The search looks for the share of S replaced by Se that brings the volume per atom of CdS (zinc blende) to 28.2 Å³ within 0.2 Å³, using PET-OMat-S+D3(BJ) calculations in UPET. Each run must use one of the following settings: 0, 25, 50, 75 and 100 %.

Starting at 0 %, the result is 25.2 Å³.
The first run was made at an end of the range, and its value falls short of the target. This leaves settings on one side only, and 25 %, run next, gives 26.0 Å³.
Drawing a straight line through the last two runs puts the target at about 94 %. The run at 100 %, nearest to it, gives 28.7 Å³.
The linear estimate from the last two runs is about 86 %. The next run uses the nearest available setting, 75 %, and gives 27.8 Å³.
The results for 75 % and 100 % bracket 28.2 Å³, and no setting lies between them. Both miss the tolerance. 75 % is the closer, at 27.8 Å³. A straight line through the two results crosses the target at about 86 %.